A target electron affinity among films that contain oxygen

One at a time, 14 films that contain oxygen are calculated with PBEsol in Quantum ESPRESSO 7.5 until one shows an electron affinity of 4.750 eV, within 0.100 eV. The band gap of each candidate is known from earlier calculations and is listed below.

| candidate | crystal structure | film | band gap (eV) |
|---|---|---|---|
| SrLaGaO4(100) | I4mm | 9.6 Å | 2.615 |
| Mg3ZnO4(010) | C2/m | 6.0 Å | 1.555 |
| La2YCu3O6(110) | C2/m | 7.2 Å | 2.325 |
| Y2ScAlO6(11-20) | R-3 | 8.2 Å | 3.707 |
| HfO2(001) | – | 8 Å, Hf at the surface | 3.214 |
| Ba2TaBiO6(010) | C2/m | 9.0 Å | 0.855 |
| WO3(11-20) | P6/mmm | 8.6 Å | 0.647 |
| Ga2O3(0001) | R-3c | 13.5 Å | 2.812 |
| MgZn4O5(100) | I-4 | 7.2 Å | 1.319 |
| ZnSiO3(001) | C2/m | 5.5 Å | 2.508 |
| MgTiO3(0001) | R-3 | 9.2 Å | 3.659 |
| SrAs2O6(11-20) | P-31m | 4.9 Å | 3.199 |
| Nb2O5(010) | Pmmn | 12.9 Å | 1.218 |
| AlHO2(001) | Pa-3 | 11.9 Å | 4.276 |

Earlier results for films that contain oxygen show that those with a larger band gap mostly have a smaller electron affinity, which guides the choice among these candidates.

1. Calculated first, MgTiO3(0001) gives 2.327 eV.
2. Since the result is too low, the next candidate has a smaller band gap. This is MgZn4O5(100), at 1.319 eV, and it gives 4.694 eV.

Since this is within the tolerance of the target value, this crystal is the one that was looked for, found after two runs.